Using r2SCAN in the unnamed code, we calculate the density of ScZrHg6 (P-6m2) at several settings of the share of Hg replaced by Ag, looking for the one that gives 9.57 g/cm³ within 0.20 g/cm³. Runs are available at 0, 16.7, 50, 83.3 and 100 % and at no other settings.

A first calculation at 50 % yields 11.08 g/cm³. Since the value is too high and one run gives no direction, we probe at 16.7 %. This gives 12.44 g/cm³. Drawing a straight line through the last two results, we expect the target near 87 %. We run at 83.3 %, the closest setting we can use, and get 9.60 g/cm³. That result is close enough to 9.57 g/cm³, and we can stop.

Below is the full list of runs from the steps above, kept in the order in which they were made.

| share replaced (%) | density (g/cm³) |
|---|---|
| 50 | 11.08 |
| 16.7 | 12.44 |
| 83.3 | 9.60 |